Finding among films that contain arsenic a crystal with a target electron affinity

We searched among 11 films that contain arsenic for one with an electron affinity of 4.172 eV, within 0.020 eV, calculating the electron affinity of one candidate at a time with SCAN in GPAW. We took the crystal structures as previously relaxed with PBE.

Before the search, we gathered the band gap of each candidate from earlier calculations:

\begin{tabular}{lrrr}
\hline
candidate & crystal structure & film & band gap (eV) \\
\hline
Ga2InAsP2(100) & – & 8 Å, As at the surface & 1.478 \\
GaIn2SbAs2(010) & Imm2 & 6.5 Å & 0.435 \\
AlGa2As2P(11-20) & P3m1 & 8.0 Å & 1.420 \\
AlGa2As3(11-20) & P3m1 & 6.1 Å & 0.528 \\
Ga2AsP(11-20) & R3m & 8.0 Å & 1.411 \\
Al6As5P(10-10) & P31m & 18.1 Å & 1.823 \\
Al3GaAs3P(010) & Cm & 4.0 Å & 2.192 \\
Ga3AsP2(010) & Imm2 & 11.8 Å & 1.226 \\
In3SbAs2(110) & – & 13 Å, Sb at the surface & 0.369 \\
Al2GaAs2P(010) & Imm2 & 18.0 Å & 1.318 \\
Al2Ga3AsP4(100) & Imm2 & 7.9 Å & 1.616 \\
\hline
\end{tabular}

The choice was guided by earlier results for films that contain arsenic: among them, a larger band gap mostly came with a smaller electron affinity. Starting with Ga2InAsP2(100), we found an electron affinity of 3.899 eV. The value lay below the target, so the search moved to a smaller band gap. For Ga3AsP2(010), with 1.226 eV, the calculation gave 4.159 eV. The result was within the tolerance of the target, which identified this crystal as the one sought.